# The share of Ti replaced by Nb at which TiC (rock salt) reaches a target Debye temperature

Runs with PBEsol in Quantum ESPRESSO are used to find the share of Ti replaced by Nb at which TiC (rock salt) has a Debye temperature of 943 K, to within 9 K. Calculations are available only at the following settings: 0, 25, 50 and 100 %.

At 50 %, the first run yields 855 K.

Too low so far. To find out which way to move, a second run is made at 0 %, and it yields 937 K.

As this falls within the tolerance, the search is complete.